Among 14 crystals that contain antimony, the goal is a transverse speed of sound of 0.782 km/s, within 0.060 km/s. Candidates are calculated individually with SevenNet-0 using SevenNet. For each candidate, the known mean atomic mass is given in the following table.

```
candidate       structure  mean atomic mass (u)
B6Sb5As              P3m1                  62.4
Al2Ga3InSb6          P3m1                  92.4
Sr2SbF             P4/mmm                  79.0
AlGaAuSb3            Imm2                 109.8
Ga3InSbAs3           Amm2                  83.8
VFeSb        half-Heusler                  76.2
Ga2InSb3               Cm                 103.3
BaZrNi2Sb2            R3m                  98.2
AlGa3InSb5           Imm2                  96.0
AlGa3In2Sb6          P3m1                  99.7
ScNiSb       half-Heusler                  75.1
In7Au4Sb              R3m                 142.8
Os2Sb2O7            Fd-3m                  66.9
Al3SbAs2            I-4m2                  58.8
```

Earlier results show that, for crystals that contain antimony, those with a higher mean atomic mass mostly have a lower transverse speed of sound. The choice of candidates follows this. Starting with B6Sb5As, the calculated transverse speed of sound is 2.736 km/s. That is too high, so the next candidate should have a higher mean atomic mass: In7Au4Sb, with 142.8 u. It gives 0.800 km/s. So this is the one, and the search ends after two runs.